Finding the strain along [11-20] under uniaxial stress at which MgTe (wurtzite) reaches a target minimum direct gap

To find the strain along [11-20] under uniaxial stress at which the minimum direct gap of MgTe (wurtzite) is 2.195 eV, within 0.005 eV, I ran a series of calculations with LDA (VWN) in FLEUR. The crystal structures themselves had been relaxed beforehand with r2SCAN. The settings open to us are -3, -2, -1 and 0 %, and no other values can be run.

My starting point was 0 %, and the result there was 2.225 eV. Because the run at the end of the range already gave too high a value, the remaining candidates all lay on one side of it. Of those, -2 % was next, and it gave 2.164 eV. A straight line through the last two runs reaches the target at about -1.0 %, and the nearest setting available is -1 %, which gave 2.198 eV. Since this lies within the tolerance, the search was complete after three runs.